At which number of layers does GaS (P-6m2) attain a minimum direct gap of 1.750 eV, within 0.050 eV? The question was addressed by a series of PBE+D4 calculations in VASP. The crystal structures used here had previously been relaxed with PBE+D3(BJ). Only the settings 1, 2, 3 and 4 layers can be used for the runs.

The first run, at 1 layer, gave 2.674 eV.

A value that was too high was obtained with the first run, which used an extreme setting. Settings on one side only are left to be tried. 3 layers was run next and yielded 1.901 eV.

This moved towards the target without reaching it. Continuing in the same direction, 4 layers gave 1.768 eV.

This lies within the tolerance, and the search was completed.

The runs are summarised below in chronological order.

| layers | minimum direct gap (eV) |
|---|---|
| 1 | 2.674 |
| 3 | 1.901 |
| 4 | 1.768 |